# Finding the pressure that gives P3N5 (Imm2) a chosen lattice parameter c

We want to find the pressure at which P3N5 (Imm2) has a lattice parameter c of 4.45 Å, give or take 0.01 Å. To do so, we run calculations with PET-OMat-S in UPET. It helps to keep in mind that the calculations cover just 0, 2, 4 and 6 GPa, and nothing beyond these settings.

The first run, at 4 GPa, gives 4.42 Å.
The value so far is too low. Since pressure usually shortens the lattice parameters, the next setting to try is 2 GPa, on the side this points to. It gives 4.46 Å.
That result lies within the tolerance, and the search ends here, after two runs.